Target for SrZrTi2O6 (P4/mmm): a mean nearest-neighbour distance of 2.083 Å, within 0.002 Å. I vary the pressure and calculate each setting with PBE in VASP 6.6.1. I can only run the calculations at 0, 4, 8, 12 and 16 GPa.

At 8 GPa the first run gives 2.058 Å. The last result is too low, and pressure usually brings the atoms closer together. I therefore chose 4 GPa as the next setting. Result: 2.070 Å.

The linear estimate from the last two runs is about −0.3 GPa. Nearest setting available: 0 GPa. Result: 2.083 Å. Close enough to 2.083 Å. I stop the search after three runs.